Here we want to know what share of O replaced by S brings the lattice parameter b of Sr2CuO3 (Immm) to 4.66 Å, within a tolerance of 0.04 Å. Each step is a calculation with MACE-MPA-0 using MACE 0.3.16. In this tutorial, the only settings we can run are 0, 33.3, 66.7 and 100 %.

The first calculation, at 0 %, gives 3.97 Å.

With the first run at the end of the range and its value too low, the settings on one side are all that is left. The run with 66.7 % gives 4.42 Å.

We are moving the right way but have not arrived. A run further on, at 100 %, gives 4.68 Å.

Here the result matches the target of 4.66 Å within the tolerance, and the search ends.

To hit 4.66 Å exactly, interpolation between the runs points to a setting of about 97.4 %.